## The minimum direct gap of crystals of space group C2 that contain oxygen and the search for a target value

In this section I try to find which of 12 crystals of space group C2 that contain oxygen has a minimum direct gap of 6.3 eV to within 0.1 eV, calculating the minimum direct gap of one candidate after another with HSE06 in VASP. The geometries were not relaxed as part of these calculations, but had been relaxed beforehand with PBEsol.

Each candidate is listed below together with its mean atomic mass, which was known in advance.

| candidate | mean atomic mass (u) |
|---|---|
| SnSiO4 | 35 |
| ZrSi3O8 | 25 |
| Si2GeSnO8 | 31 |
| BaTi2O5 | 39 |
| TiSnO4 | 38 |
| Ta2Pb3O8 | 85 |
| KCuH2O2 | 23 |
| LiScAs2O7 | 29 |
| SiGeO4 | 27 |
| TiSi3O8 | 22 |
| HfSi3O8 | 33 |
| Si2SnO6 | 30 |

Previous results for crystals of space group C2 that contain oxygen reveal a tendency for a higher mean atomic mass to accompany a smaller minimum direct gap, and the candidates were chosen with this in mind.

1. The first candidate is Ta2Pb3O8, whose minimum direct gap comes out as 4.2 eV.
2. Because the last result is too low, BaTi2O5 was taken next, as its mean atomic mass of 39 u is lower, and the calculation gives 4.1 eV.
3. This does not fit the rule of thumb, since the result for BaTi2O5 is further from the target, which means that more than the mean atomic mass is involved, and the search continues. Since the result is too low, I chose a crystal with a lower mean atomic mass next, namely TiSi3O8 (22 u), and it gives 6.3 eV.

This is close enough to the target of 6.3 eV, so this crystal is the one that was sought, found after three runs.